### Mean nearest-neighbour distance search among crystals of two elements

Task: find which of 14 crystals of two elements has a mean nearest-neighbour distance of 2.7590 Å, within 0.0300 Å. Mean nearest-neighbour distance calculated one candidate at a time with r2SCAN-L in VASP 6.6.1.

Known mean atomic mass for all candidates:

| candidate | structure | mean atomic mass (u) |
|---|---|---|
| MoC | P6_3/mmc | 54 |
| Al2Ir | antifluorite | 82 |
| PtRu | P4/mmm | 148 |
| Ga4C3 | R-3m | 45 |
| HgTe | zinc blende | 164 |
| Ti3Al | Cu3Au type | 43 |
| TiO | P-62m | 32 |
| GaN | wurtzite | 42 |
| RuSn2 | I4/mcm | 113 |
| Ta3Ir | Pm-3n | 184 |
| NbRh3 | Cu3Au type | 100 |
| TaPt4 | I4/m | 192 |
| TaRu | Cmmm | 141 |
| GeTe2 | P4_12_12 | 109 |

Earlier results for crystals of two elements show that a higher mean atomic mass mostly goes with a larger mean nearest-neighbour distance. This guides the choice of candidates here.

The first candidate, TiO, gives 2.0140 Å.

Below target, so higher mean atomic mass next: PtRu, mean atomic mass 148 u, gives 2.7343 Å.

This is the crystal sought. Search closed.